Among 10 crystals of space group C2/m that contain chlorine, we want one whose minimum direct gap is 0.60 eV, within 0.10 eV. The minimum direct gap comes from PBE+D3(BJ) calculations in VASP, one crystal at a time. The table below shows the formation energy for each candidate. These values come from earlier calculations.

| candidate | formation energy (eV/atom) |
|---|---|
| MgCdCl4 | -1.5817 |
| CuAsCl4 | -0.5643 |
| Mg3Bi2S2Cl8 | -1.2779 |
| Cd2HgCl6 | -1.0098 |
| NaBiCl4 | -1.3686 |
| NbBiCl8 | -1.1495 |
| LiBiCl4 | -1.3546 |
| CuSbCl4 | -0.6893 |
| Hg3Bi2S2Cl8 | -0.8271 |
| ZnCdCl4 | -1.1698 |

Earlier results for crystals of space group C2/m that contain chlorine show a pattern. Those with a higher formation energy mostly have a smaller minimum direct gap. This guides our choice.

Candidate 1 is NaBiCl4. We get a minimum direct gap of 2.78 eV. Too high. We move to a higher formation energy and choose Hg3Bi2S2Cl8, whose formation energy is -0.8271 eV/atom. The result is 3.00 eV. The result for Hg3Bi2S2Cl8 moved away from the target. This goes against the rule of thumb. So the formation energy is not all that counts. We continue the search. Being too high, the result calls for a higher formation energy. CuAsCl4, with -0.5643 eV/atom, gives 0.34 eV. We draw a straight line through the last two results. It points to a formation energy of about -0.5900 eV/atom. The closest remaining crystal is CuSbCl4 (-0.6893 eV/atom). Its result is 0.62 eV. So this crystal is the one we wanted. We stop.